## Selecting from gallium-doped crystals that contain silicon by substitution energy

Find which of 15 gallium-doped crystals that contain silicon has a substitution energy within 0.1 eV of 3.7 eV. Each candidate is calculated in turn, using PBE in VASP 6.6.1. The candidates and their changes in volume per atom, as found in earlier calculations, are given in the table.

```
candidate   crystal structure                      defect  change in volume (%)
SiC                      R-3m  Ga-doped, cell of 28 atoms                   1.0
HfTiSi2C4                P3m1  Ga-doped, cell of 32 atoms                   1.3
Mo3Si                   Fm-3m  Ga-doped, cell of 32 atoms                   0.6
Si9Ge                      Cm  Ga-doped, cell of 30 atoms                   0.5
Co3RhSi4                   R3  Ga-doped, cell of 32 atoms                   0.8
Si3Ge2SnN8                 C2  Ga-doped, cell of 28 atoms                   2.3
Si2SnO6                    C2  Ga-doped, cell of 36 atoms                  -0.7
Si7Ge                     R3m  Ga-doped, cell of 32 atoms                   0.5
CoNiSi4                P4/mmm  Ga-doped, cell of 24 atoms                   5.2
Zn2SiSnO6                  R3  Ga-doped, cell of 40 atoms                   1.1
VSiC2                    P3m1  Ga-doped, cell of 36 atoms                   1.1
Ta2Si                  I4/mcm  Ga-doped, cell of 24 atoms                   0.6
Si4Ge                    R-3m  Ga-doped, cell of 30 atoms                   0.0
Si5Ge                    Imm2  Ga-doped, cell of 30 atoms                   0.5
Si3Ge3N8                 R-3m  Ga-doped, cell of 28 atoms                   0.5
```

In earlier results for gallium-doped crystals that contain silicon, the change in volume per atom and substitution energy mostly rise together, a larger change in volume per atom going with a higher substitution energy. This shapes the choice.

We begin with Ga-doped Si4Ge, which gives 0.5 eV. Too low, so Ga-doped CoNiSi4 is tried next, with its larger change in volume per atom of 5.2 %. Result: 3.8 eV. We have found the crystal matching 3.7 eV, after two runs.